The question: which of 10 films with (10-10) faces has an electron affinity of 2.0 eV, within 0.1 eV? The electron affinity is calculated with HSE06@PBE in GPAW, for one candidate at a time. Before these calculations, each crystal structure had been relaxed with r2SCAN. We start from known values. Earlier calculations give the band gap listed here for each candidate.

<table>
<tr><th>candidate</th><th>crystal structure</th><th>film</th><th>band gap (eV)</th></tr>
<tr><td>SiC(10-10)</td><td>wurtzite</td><td>13.3 Å, H-capped</td><td>3.6</td></tr>
<tr><td>HfSiO4(10-10)</td><td>P6_3mc</td><td>5.1 Å</td><td>6.3</td></tr>
<tr><td>CdPbSeS(10-10)</td><td>P6_3mc</td><td>3.6 Å</td><td>2.1</td></tr>
<tr><td>ZnSe(10-10)</td><td>wurtzite</td><td>7.0 Å</td><td>2.9</td></tr>
<tr><td>ZnO(10-10)</td><td>wurtzite</td><td>11.4 Å</td><td>2.6</td></tr>
<tr><td>ZnS(10-10)</td><td>wurtzite</td><td>13.1 Å</td><td>3.4</td></tr>
<tr><td>KAlMo2O8(10-10)</td><td>P-3m1</td><td>9.7 Å</td><td>2.1</td></tr>
<tr><td>YAuO2(10-10)</td><td>P6_3/mmc</td><td>12.2 Å</td><td>3.4</td></tr>
<tr><td>NaLaTe2(10-10)</td><td>R-3m</td><td>5.3 Å</td><td>1.7</td></tr>
<tr><td>AlGaInAs3(10-10)</td><td>P6_3mc</td><td>10.6 Å</td><td>1.5</td></tr>
</table>

We use a rule from earlier results for films with (10-10) faces. A larger band gap usually comes with a smaller electron affinity. This guides the choice.

Our first choice is ZnSe(10-10). The calculation gives 3.5 eV. This is above the target. Next comes SiC(10-10), whose band gap is larger: 3.6 eV. It gives 1.9 eV. That is the crystal we wanted. It took two runs.